The runs below search 11 crystals that contain germanium for one whose band gap is 2.1 eV, allowing 0.2 eV either way. Each run covers one candidate and uses r2SCAN in VASP 6.6.1. The calculations use structures that had first been relaxed with PBEsol.

Below, the candidates are listed with their mean atomic mass, which did not need to be calculated for the search.

```
candidate	mean atomic mass (u)
Hf2ZnGeO6 (R3)	59
Si3Ge3N8 (Imm2)	30
CoPt3Si3Ge (Pm)	100
CoNiGe (P3m1)	63
HfSi3Ge2N8 (Cm)	37
ZrHfSiGeO8 (I-4m2)	42
SiGe5Sn2 (P3m1)	79
HfSiGe2O8 (C2/m)	40
Ge2PbSe3 (Immm)	98
HfGe2N4 (Pm)	54
Y2SiGeO7 (Cm)	36
```

Among crystals that contain germanium, earlier results suggest that the band gap mostly falls as the mean atomic mass rises. The search uses this to choose the next candidate. The first candidate is ZrHfSiGeO8, and its band gap comes out as 5.4 eV. That is above the target. The next candidate therefore has a higher mean atomic mass: SiGe5Sn2, at 79 u, which gives 0.0 eV. Drawing a straight line through the last two points gives a mean atomic mass of roughly 65 u for the target, and the nearest remaining candidate, CoNiGe (63 u), yields 0.0 eV. The last result is too low, so a crystal with a lower mean atomic mass is next: HfGe2N4, whose mean atomic mass is 54 u. It gives 2.0 eV. This crystal fits the search, and no further candidates are needed.